The aim here is to find, among 10 crystals that contain nickel, one with a density of states near the Fermi level of 0.418 states/eV per atom to within 0.030 states/eV per atom. Each candidate is calculated in turn using r2SCAN+SOC in VASP. The geometries were taken from an earlier relaxation carried out with r2SCAN. Below we list the mean atomic mass, which is already available for all candidates.

| candidate | structure | mean atomic mass (u) |
|---|---|---|
| CoNi2Mo2Si4 | P3m1 | 53 |
| Ni4W | I4/m | 84 |
| Ni2Cu7 | P-31m | 62 |
| Al4CoNi3 | P4/mmm | 43 |
| NiAu | CsCl type | 128 |
| V2CoNi2Si4 | P3m1 | 43 |
| NiAs | NiAs type | 67 |
| Al4Ni3Ru | P4/mmm | 48 |
| Al4Ni3Rh | P4/mmm | 48 |
| NiPt | P4/mmm | 127 |

Earlier work on crystals that contain nickel suggests a helpful rule for them: where the mean atomic mass is higher, the density of states near the Fermi level is mostly higher as well. This guides the choice. The first candidate is Ni2Cu7, with a density of states near the Fermi level of 0.499 states/eV per atom. That is too high, so we turn to a crystal with a lower mean atomic mass: CoNi2Mo2Si4, whose mean atomic mass is 53 u. It gives 0.433 states/eV per atom. It therefore matches the target of 0.418 states/eV per atom, and the search is complete.